Searching crystals of space group Cm for a target band gap

Among 11 crystals of space group Cm, the search looks for a band gap of 0.95 eV, within 0.10 eV. Each candidate receives its own calculation with r2SCAN in GPAW 26.7.0. The crystal structures come from an earlier relaxation with a different method, PBEsol. The table below gives the known mean atomic mass for all candidates.

| candidate | mean atomic mass (u) |
|---|---|
| KPTeH2O3 | 31 |
| CuAgSi4As6 | 61 |
| ScGaN2 | 36 |
| Sr3CdSiGe4 | 77 |
| Ga3In3Sb2As4 | 91 |
| Ge9C | 67 |
| Al7SbAs2P4 | 42 |
| AlGaIn4N6 | 53 |
| NaLuC4 | 41 |
| AlGa2As3 | 65 |
| Cd5HgTe3Se3 | 115 |

Among crystals of space group Cm, a higher mean atomic mass mostly goes with a smaller band gap, according to earlier results. The search uses this to choose candidates.

Sr3CdSiGe4 comes first and gives 0.00 eV.

Too low. A candidate with a lower mean atomic mass follows, namely AlGaIn4N6 at 53 u, and yields 0.62 eV.

The last two results, joined by a straight line, point to a mean atomic mass of about 40 u. NaLuC4 (41 u) lies nearest and gives 2.52 eV.

A linear estimate from the last two results places the target near a mean atomic mass of 51 u. The closest candidate left is Al7SbAs2P4, at 42 u, which yields 1.01 eV.

This matches the target of 0.95 eV, and the search ends after four runs.